# Which biaxial strain in its plane gives the wanted film height for PtS2 (single layer)

Question: at which biaxial strain in its plane does the film height of PtS2 (single layer) come to 2.38 Å, within 0.01 Å? I answer it with PET-MAD-S 1.6+D3(BJ) calculations in UPET. I have no settings other than 0, +1.2, +2.4 and +4.8 % to work with.

First run, at 0 %: 2.47 Å. Since the first run sat at an extreme setting and gave too high a value, only one direction is left to search. The next run used +2.4 %. It gave 2.38 Å. That is within the tolerance, so I stop here.